## Finding a target ionisation energy among films that contain magnesium

Goal: an ionisation energy of 5.46 eV, to within 0.10 eV. The candidates are 11 films that contain magnesium. r2SCAN+D3(BJ) calculations in the unnamed code are run for one at a time.

Earlier calculations give the band gap of each candidate. The table lists them.

| candidate | crystal structure | film | band gap (eV) |
|---|---|---|---|
| Mg2SnS3(10-10) | P-3m1 | 6.6 Å | 2.542 |
| Mg3N2(11-20) | R-3c | 10.8 Å | 0.857 |
| MgZnHgTe3(100) | Imm2 | 11.2 Å | 1.566 |
| MgMoN2(11-20) | P6_3/mmc | 7.2 Å | 0.231 |
| MgZn2Te3(100) | Imm2 | 10.9 Å | 2.393 |
| MgZnO2(010) | C2/m | 4.5 Å | 0.618 |
| MgZn2N2(10-11) | P-3m1 | 7.7 Å | 0.778 |
| MgTiO3(11-20) | R3c | 5.1 Å | 3.766 |
| Mg2V2O7(110) | C2/m | 10.1 Å | 3.248 |
| MgGeN2(11-20) | P3m1 | 4.9 Å | 1.222 |
| MgHgTe2(110) | I-42d | 9.1 Å | 1.864 |

Among films that contain magnesium, a larger band gap mostly goes with a higher ionisation energy. Earlier results show this. We use it to pick the next candidate.

We start with MgZnO2(010). The result is 4.54 eV. The value is below the target. Next is MgGeN2(11-20), with a larger band gap of 1.222 eV. It gives 5.40 eV. That is close enough to 5.46 eV. The search ends after two runs.